Among 13 crystals that contain aluminium, we searched for one with a bulk modulus of 51.0 GPa, within 5.0 GPa, calculating one candidate at a time with UPET at the PET-OMat-S level.

For each candidate, the table below gives the formation energy obtained in earlier calculations.

```
candidate     structure  formation energy (eV/atom)
Al2Ga2SbAsP2        P-4                       -0.37
Al6CoNi3           P3m1                       -0.57
ScAl3Ga2N6         P3m1                       -1.14
AlGa2In3As6          P1                       -0.30
Al2B2PN3           P3m1                       -0.80
Al4CoNiPt2       P4/mmm                       -0.77
Al2GaNi2Pt         Cmmm                       -0.60
AlGaIn2Se3S3         P1                       -0.56
Sc2AlIn3N6         P31m                       -0.76
AlNiCu             Imm2                       -0.35
Al3AsP2           I-4m2                       -0.57
ScAlN2             R-3m                       -1.54
ZnAlSbSe            R3m                       -0.41
```

The choice among the candidates is guided by earlier results for crystals that contain aluminium, in which a higher formation energy mostly came with a lower bulk modulus.

We began with AlNiCu, whose bulk modulus comes out as 148.3 GPa.

The value lies above the target, and the next candidate, AlGa2In3As6, has a higher formation energy of -0.30 eV/atom. It yields 53.6 GPa.

This matches the target of 51.0 GPa within the tolerance, so this crystal is the one in question.